Tuning the formation energy of Fe5Ni4Pt3 (Pm) by share of Fe replaced by Mn

Question: at which share of Fe replaced by Mn does the formation energy of Fe5Ni4Pt3 (Pm) reach -0.1172 eV/atom, within 0.0030 eV/atom? Calculations with PBEsol in the unnamed code are used to answer it. Only the following settings can be checked: 0, 40, 60 and 100 %.

A first calculation at 100 % returns -0.0638 eV/atom.
The first run used the setting at one end of the range, and its value came out too high. Only settings on one side remain, so 40 % is next. It gives -0.1021 eV/atom.
From the last two points, a linear estimate places the target at about 16 %. The run at 0 %, the closest setting, returns -0.1159 eV/atom.
This lies within tolerance of the target of -0.1172 eV/atom, and the search ends after three runs.